For PbO2 (Pa-3), I searched for the strain along [001] under uniaxial stress that gives a volume per atom of 13.73 Å³ within 0.01 Å³, using MACE-MPA-0 in MACE. There are no runs outside 0, +1.5, +3 and +4.5 %, so intermediate settings cannot be checked.

I began at 0 % and got 13.58 Å³. The value so far is too low. Since stretching a crystal usually gives it more volume, the next setting to try is +3 %, which gives 13.73 Å³. That is within the tolerance of the target, so the search stops here after two runs.